The target for Ba2CaMoO6 (Fm-3m) is a mean nearest-neighbour distance of 2.187 Å, within 0.002 Å. The setting to find is the biaxial strain in the (001) plane, and PBE calculations in SIESTA are used for it. Calculations can be done at -3, -1.5, 0, +1.5 and +3 % and at no other setting.

At +1.5 %, the result is 2.191 Å.

The value so far is too high. Since stretching a crystal usually moves its atoms apart, the next setting to try is 0 %. It gives 2.187 Å. That is within the tolerance, so the search stops here.